I looked for a crystal among 12 crystals of space group R3 that contain oxygen with a density of 5.38 g/cm³, within 0.10 g/cm³, calculating the density for one candidate at a time with PBE in GPAW 26.7.0.

Each candidate's mean atomic mass is known in advance, as shown in the table below.

<table>
<tr><th>candidate</th><th>mean atomic mass (u)</th></tr>
<tr><td>LaY3O6</td><td>50.16</td></tr>
<tr><td>Al2SnPbO6</td><td>47.59</td></tr>
<tr><td>SrAl2SnO6</td><td>35.63</td></tr>
<tr><td>Mn2CdSnO6</td><td>43.70</td></tr>
<tr><td>YTi3O6</td><td>32.85</td></tr>
<tr><td>CaCdSn2O6</td><td>48.59</td></tr>
<tr><td>Li2TiWO6</td><td>34.16</td></tr>
<tr><td>HfNi2SnO6</td><td>51.06</td></tr>
<tr><td>FeCuSn2O6</td><td>45.28</td></tr>
<tr><td>Mn2FeSnO6</td><td>38.04</td></tr>
<tr><td>Mg2ZrGeO6</td><td>30.85</td></tr>
<tr><td>LaTaPb2O6</td><td>83.03</td></tr>
</table>

Earlier results for crystals of space group R3 that contain oxygen show that those with a higher mean atomic mass mostly have a higher density. I used this to guide the choice of the next candidate.

The first candidate is Mg2ZrGeO6, whose density comes out as 4.70 g/cm³.

Because this is too low, I picked Mn2FeSnO6 next, with a higher mean atomic mass (38.04 u). The calculation yields 5.69 g/cm³.

A straight line through the last two results puts the target at a mean atomic mass of about 35.79 u. Of the remaining candidates, SrAl2SnO6 comes nearest (35.63 u), and it gives 5.34 g/cm³.

This crystal is therefore the one I was looking for.